## Finding the share of Sb replaced by P at which ScSb (rock salt) reaches a target density

We look for the share of Sb replaced by P that brings the density of ScSb (rock salt) to 4.1 g/cm³ (tolerance 0.1 g/cm³), using PET-OMAD-S in UPET. Runs are possible only at 0, 25, 50, 75 and 100 %.

The first try uses 0 % and yields 5.7 g/cm³. The first run uses the setting at one end of the range and gives a value that is too high. Only settings on one side remain, so 50 % comes next. It gives 4.7 g/cm³.

A straight line through the last two results puts the target at roughly 80 %. At 75 %, the nearest setting available, the value is 4.1 g/cm³. The value falls within the tolerance. No further run is needed.